Among 9 crystals of space group Pa-3, we look for a band gap of 1.9 eV, with a tolerance of 0.1 eV. The band gap is calculated with r2SCAN in the unnamed code, one crystal after another.

For each candidate the volume per atom is already known from earlier calculations:

| candidate | volume per atom (Å³) |
|---|---|
| ZnSe2 | 20.9 |
| PtSb2 | 22.9 |
| MgO2 | 9.4 |
| HfO2 | 11.4 |
| ZnO2 | 9.6 |
| CdO2 | 12.5 |
| ZnS2 | 17.5 |
| FeS2 | 13.2 |
| SnO2 | 11.1 |

Earlier work on crystals of space group Pa-3 shows that their band gaps mostly fall as their volumes per atom grow, so the volume per atom of a candidate is a fair guide to its band gap. The search begins with ZnSe2. Its calculated band gap is 1.2 eV. That falls short. A crystal with a smaller volume per atom is next, namely ZnS2 at 17.5 Å³, giving 1.9 eV. So this is the crystal that matches the target of 1.9 eV, and the search ends.